Finding the strain along [0001] under uniaxial stress that gives Al2Ni (CdI2 type) the wanted mean nearest-neighbour distance

At which strain along [0001] under uniaxial stress does Al2Ni (CdI2 type) have a mean nearest-neighbour distance of 2.4520 Å? We accept a deviation of 0.0020 Å. The calculations use PBEsol in GPAW 26.7.0. Pick the setting from this list: -2.4, -1.6, -0.8 and 0 %. Other values cannot be run.

The first run is at 0 %. It gives 2.4573 Å. So far the result is too high. We use a known fact here: stretching a crystal usually moves its atoms apart. This points to -1.6 %, which gives 2.4411 Å.

A linear estimate from the last two runs gives about -0.52 %. The nearest setting available is -0.8 %. There we get 2.4491 Å. No setting meets the tolerance. The neighbouring settings -0.8 % and 0 % give results on either side of 2.4520 Å. The better of the two is -0.8 %, at 2.4491 Å. Linear interpolation puts the target near -0.52 %.